For Si2GeN4 (Imma), the strain normal to the plane is to reach −1.1 %, within 0.1 %. The biaxial strain in the (001) plane needed for this is found with PBEsol calculations in VASP. Values can be obtained at -1.6, -0.8, +0.8 and +1.6 %, but not in between.

Starting at −0.8 %, the value is 0.6 %.

The result so far is too high. Since a crystal that is stretched in a plane usually gets thinner across it, the next setting is +0.8 %. It gives −0.6 %.

A straight line through the last two runs reaches the target at about +1.47 %. The nearest setting available is +1.6 %. It gives −1.2 %.

This is within the tolerance. The search ends here.